### A wanted lattice parameter a for HfO2 (P4_2/nmc), reached by changing the share of Hf replaced by Zr

This search looks for the share of Hf replaced by Zr that gives HfO2 (P4_2/nmc) a lattice parameter a of 3.5519 Å, within 0.0010 Å. All runs use PBEsol in VASP. The choice is limited to 0, 25, 50 and 75 %. Runs at other settings are not possible.

Starting point: 25 %. Result: 3.5609 Å. This is too high. One run does not show which way to go, so a second run is made at 75 %. It gives 3.5782 Å. Wrong direction. Next: 0 %, on the opposite side. Result: 3.5522 Å. The value is within the tolerance. The target was 3.5519 Å. Runs made: three runs.